### Search over biaxial strain in the (0001) plane for a target in-plane stress in SiSn7 (P3m1)

This entry tracks a search over biaxial strain in the (0001) plane for SiSn7 (P3m1). The target is an in-plane stress of 1.4 GPa within 0.2 GPa, and each run uses SCAN in VASP. Available settings for the runs: -1.5, -0.75, +0.75 and +1.5 %, and no others.

At +0.75 %, the first calculation returns 0.7 GPa.

Because more stretching needs more tensile stress, a value that is too low means stepping toward +1.5 %. Result: 1.4 GPa. Close enough to 1.4 GPa. Done after two runs.